Calculations with r2SCAN in the unnamed plane-wave code are used, one candidate at a time, to find which of 9 crystals that contain oxygen has a mean nearest-neighbour distance of 1.704 Å to within 0.020 Å. The following table gives the known mean atomic mass of every candidate.

| candidate | mean atomic mass (u) |
|---|---|
| Al4Si2GeSnO14 (Cm) | 26.34 |
| Zr2SiGeO8 (I-4) | 34.26 |
| HfTiNi2O6 (R3) | 43.97 |
| Mg4CdO5 (I4/m) | 28.96 |
| ZrHfCd2O6 (P4/mmm) | 59.05 |
| AgHgAsO3 (Cc) | 71.90 |
| NaYO2 (R-3m) | 35.97 |
| SrCaSn2O6 (P4/mmm) | 46.11 |
| LiHO (R3m) | 7.98 |

Among crystals that contain oxygen, a higher mean atomic mass has mostly gone with a larger mean nearest-neighbour distance in earlier results, and the choice of candidates follows this.

1. First, HfTiNi2O6 is calculated, giving a mean nearest-neighbour distance of 1.964 Å.
2. With the value too high, Mg4CdO5 follows, having a lower mean atomic mass of 28.96 u. It gives 2.072 Å.
3. Moving away from the target, the result for Mg4CdO5 runs against the rule of thumb, and mean atomic mass evidently is not all that counts. The search goes on. With the value too high, LiHO follows, having a lower mean atomic mass of 7.98 u. It gives 1.291 Å.
4. The last two results, joined by a straight line, point to a mean atomic mass of about 19.07 u. With 26.34 u, Al4Si2GeSnO14 comes closest of the remaining candidates. Its result is 1.716 Å.

The tolerance is satisfied, which identifies this crystal as the one the search was looking for.